Suppose we need the density of PbS (rock salt) to be 8.26 g/cm³, to within 0.03 g/cm³. At which pressure does that happen? Calculations with PET-OMAD-S in UPET can tell us. You cannot pick any value you like here. Runs are possible at 0, 1, 2, 3 and 4 GPa, and at no other settings.

As a first run, we take 1 GPa. This gives 7.86 g/cm³.

So far the value is too low. Since pressure raises the density, the next setting should lie on the side this points to, so we try 2 GPa. It gives 8.00 g/cm³.

From the last two runs, a linear estimate puts the target at roughly 3.9 GPa. We take 4 GPa, the nearest available setting, and obtain 8.24 g/cm³.

Since this lies within the tolerance, no further runs are needed.